### Finding the biaxial strain in its plane that gives MgCl2 (single layer) a target band gap

Which biaxial strain in its plane brings the band gap of MgCl2 (single layer) to 7.09 eV, give or take 0.01 eV? The answer comes from r2SCAN calculations in VASP 6.6.1. No values are stored for settings other than -0.5, 0, +0.5 and +1 %.

The search opens with a run at 0 %, which gives 7.06 eV. One run cannot show the direction, and this one came out too low. The next run, at +1 %, gives 7.00 eV.

Drawing a straight line through the last two results puts the target near -0.50 %. The closest setting on offer, -0.5 %, gives 7.09 eV. Since this lies within the tolerance of the target, no further runs are needed.